For Ba2ZrPbO6 (Fm-3m), the strain along [111] under uniaxial stress giving a band gap of 2.23 eV, within 0.01 eV, is located through WC calculations in FLEUR. Crystal structures were relaxed beforehand with r2SCAN. Runs are possible only at -1, -0.5, 0, +0.5 and +1 %.

A first calculation at 0 % yields 2.29 eV. The result exceeds the target. A second run at -1 %, to find the direction, gives 2.32 eV. That step went the wrong way. At +1 %, on the opposite side, the result is 2.23 eV. This is close enough to 2.23 eV. The search is complete.